We have 11 crystals that contain silver. We want one with a minimum direct gap of 3.683 eV, give or take 0.100 eV. Each candidate is calculated in turn, using HSE06@PBE in GPAW. Before these calculations, each structure was relaxed with PBEsol. The mean atomic mass needs no new calculation. Here are the known values for all candidates.

```json
[
  {"candidate": "AlAgO2", "structure": "P6_3/mmc", "mean atomic mass (u)": 41.71},
  {"candidate": "Cs2AgPCl6", "structure": "Fm-3m", "mean atomic mass (u)": 61.74},
  {"candidate": "Ag6HgCl8", "structure": "Fm-3m", "mean atomic mass (u)": 75.43},
  {"candidate": "ZrAg2WO6", "structure": "R-3", "mean atomic mass (u)": 58.68},
  {"candidate": "GaInAg2Te4", "structure": "I-4", "mean atomic mass (u)": 113.84},
  {"candidate": "AgP2", "structure": "P2_1/c", "mean atomic mass (u)": 56.61},
  {"candidate": "LiAgCl2", "structure": "P4/mmm", "mean atomic mass (u)": 46.43},
  {"candidate": "MgAgPO4", "structure": "Cmcm", "mean atomic mass (u)": 32.45},
  {"candidate": "AgNbO3", "structure": "cubic perovskite", "mean atomic mass (u)": 49.75},
  {"candidate": "Ag2HgI4", "structure": "I-4", "mean atomic mass (u)": 131.99},
  {"candidate": "Ag3IBr2", "structure": "I4/mmm", "mean atomic mass (u)": 101.72}
]
```

We can use a trend seen in crystals that contain silver. Those with a higher mean atomic mass mostly have a smaller minimum direct gap.

Candidate one is Ag2HgI4, with a result of 2.167 eV.

To bring the value up, the next candidate has a lower mean atomic mass: Ag3IBr2 (101.72 u). The result is 3.671 eV.

That is our crystal. In total we made two runs.